Selection of a crystal by shear modulus from crystals of the CsCl type

The task was to identify which of 11 crystals of the CsCl type has a shear modulus of 23.70 GPa within 3.00 GPa. The shear modulus was computed successively for individual candidates with PET-OMat-S in UPET. Values of the mean nearest-neighbour distance from earlier calculations are collected for all candidates in the following table.

```
candidate  mean nearest-neighbour distance (Å)
TiFe                                     2.558
ZnRh                                     2.618
CePt                                     3.095
TiAu                                     2.831
YMg                                      3.289
GaNi                                     2.522
AlPd                                     2.664
LiZn                                     2.673
AlRu                                     2.602
AlNi                                     2.499
AlPt                                     2.676
```

Earlier results establish a tendency within crystals of the CsCl type: those with a larger mean nearest-neighbour distance mostly have a lower shear modulus. The candidates were chosen with this in mind. The first candidate, AlPd, gives a shear modulus of 50.62 GPa. The value lies above the target. The next candidate, TiAu, has a larger mean nearest-neighbour distance of 2.831 Å and gives 22.90 GPa. With the tolerance met, this crystal is identified as the one sought.